This section looks for the pressure that brings the volume per atom of MnBi (NiAs type) to 20.31 Å³ within 0.07 Å³. Each run is a PBEsol calculation in VASP 6.6.1. Runs can only be done at the following settings: 0, 1.5, 3, 4.5 and 6 GPa.

We start at 0 GPa and get 21.76 Å³.

The result so far is too high. Since pressure lowers the volume per atom, the next run uses 1.5 GPa, which gives 21.29 Å³.

Fitting a straight line to the last two points gives about 4.6 GPa. The closest setting we can use is 4.5 GPa, with a result of 20.45 Å³.

Since the last step went the right way without reaching the target, we try 6 GPa, further on, which gives 20.12 Å³.

The target of 20.31 Å³ lies between the results for the neighbouring settings 4.5 GPa and 6 GPa, but neither result is within the tolerance. The closer of the two is 4.5 GPa, with 20.45 Å³. A straight line between the two results reaches 20.31 Å³ at about 5.1 GPa.